Here we search for a maximum zone-centre phonon frequency without LO shift of 1377.73 cm⁻¹, within 20.00 cm⁻¹, among 13 crystals that contain oxygen. Candidates are calculated one at a time with PET-OMat-S in UPET.

The following table shows the mean nearest-neighbour distance for all candidates, known from earlier calculations.

```
candidate             mean nearest-neighbour distance (Å)
Ca2LaFeO6 (R-3)                                    2.0522
V3O2F4 (Pmn2_1)                                    2.0110
HfWO5 (Amm2)                                       1.9317
Li2PdO2 (Immm)                                     1.9734
Ca3VBiO7 (I4mm)                                    2.0850
MnNiC2O6 (R-3)                                     1.4712
RbV2BiO6 (I-42m)                                   2.0970
IrWO5 (Amm2)                                       1.9188
NaYCo4O8 (F-43m)                                   1.9679
Zn3O4 (Fd-3m)                                      2.0014
Ba2Cu3As2O2 (I4/mmm)                               2.3828
HfTi2MoO8 (Pmmm)                                   2.0085
MnZn5O6 (P3m1)                                     2.0115
```

To choose the next candidate, we use a trend seen in earlier results for crystals that contain oxygen: those with a larger mean nearest-neighbour distance mostly have a lower maximum zone-centre phonon frequency without LO shift.

1. Our first run is for RbV2BiO6, which gives 748.89 cm⁻¹.
2. The value is too low, so we choose MnNiC2O6, which has a smaller mean nearest-neighbour distance of 1.4712 Å. The calculation gives 1391.08 cm⁻¹.

We are within the tolerance now, so the search stops here with this crystal after two runs.